Picking one of the crystals with the Heusler structure by its bulk modulus

Here is our question. Which of 12 crystals with the Heusler structure has a bulk modulus of 108.8 GPa, within 6.0 GPa? We calculate the bulk modulus for one candidate at a time, using PBEsol in VASP 6.6.1.

Earlier calculations give the mean nearest-neighbour distance of each candidate. The table below lists these values.

| candidate | mean nearest-neighbour distance (Å) |
|---|---|
| Ga2RhRu | 2.589 |
| Sc2AgAu | 2.915 |
| ZrAlCu2 | 2.674 |
| MgNi2Ge | 2.526 |
| Mn2MoSi | 2.478 |
| TmInAg2 | 2.983 |
| NbGaFe2 | 2.530 |
| LiSc2Rh | 2.808 |
| LiAl2Ru | 2.589 |
| ZnNi2Ge | 2.480 |
| HfInAu2 | 2.895 |
| NaLi2P | 2.687 |

Earlier results for crystals with the Heusler structure show a trend. Those with a larger mean nearest-neighbour distance mostly have a lower bulk modulus. We use this to guide our choice.

First we calculate MgNi2Ge. The result is 143.9 GPa.

This result is too high. So we pick a crystal with a larger mean nearest-neighbour distance. We choose Ga2RhRu, whose mean nearest-neighbour distance is 2.589 Å. It gives 222.8 GPa.

Here the rule of thumb fails. Ga2RhRu moved us away from the target. The mean nearest-neighbour distance does not explain everything. We continue. To bring the result down, I went to HfInAu2, which has a larger mean nearest-neighbour distance (2.895 Å). Its result was 148.8 GPa.

The result is above what we want. We turn to TmInAg2, which has a larger mean nearest-neighbour distance of 2.983 Å. Its calculation gives 79.4 GPa.

A straight line through the last two results puts the target at a mean nearest-neighbour distance of about 2.946 Å. Of the remaining candidates, Sc2AgAu comes nearest (2.915 Å), and it gives 105.0 GPa.

This is the crystal we were looking for. The search stops here.